I looked among 11 crystals that contain arsenic for a minimum optical phonon frequency of 47.98 cm⁻¹, within 3.00 cm⁻¹. The minimum optical phonon frequency was calculated for one candidate after another, with MACE-MPA-0+D3(BJ) in MACE 0.3.16. For all candidates, the mean atomic mass was known beforehand. It is listed here.

| candidate | structure | mean atomic mass (u) |
|---|---|---|
| Al2SbAs | R3m | 62.7 |
| Cd2AsBr | P3m1 | 94.9 |
| B3AsP2 | I-4m2 | 28.2 |
| AlInSbAs | Pmm2 | 84.6 |
| In3SbAs2 | Pm | 102.7 |
| SbAsI3Cl3 | P3 | 85.5 |
| In6SbAs5 | P3m1 | 98.8 |
| Al4GaAs5 | I-4 | 55.2 |
| Al3In2As3P2 | R3m | 59.7 |
| Al4SbAs3 | P-43m | 56.8 |
| SbAsTeSe2 | R3m | 96.4 |

I relied on a trend seen in earlier results for crystals that contain arsenic: where the mean atomic mass is higher, the minimum optical phonon frequency mostly falls.

My first calculation was for B3AsP2. The result is 192.95 cm⁻¹. Since the result is too high, the next candidate has a higher mean atomic mass. I chose In6SbAs5 (98.8 u), which gives 22.45 cm⁻¹. A straight line through the last two results puts the target at a mean atomic mass of about 88.2 u. Of the remaining candidates, SbAsI3Cl3 comes nearest, at 85.5 u. It gives 38.64 cm⁻¹. A straight line through the last two results puts the target at a mean atomic mass of about 77.8 u. Of the remaining candidates, AlInSbAs comes closest (84.6 u), and it gives 54.04 cm⁻¹. After four runs, the search ends without a match. From the results so far and the rule that guided the search, I expected the wanted crystal to have a mean atomic mass between 84.6 u and 85.5 u, but none of the untried candidates falls in that range. The closest result was that of AlInSbAs, at 54.04 cm⁻¹.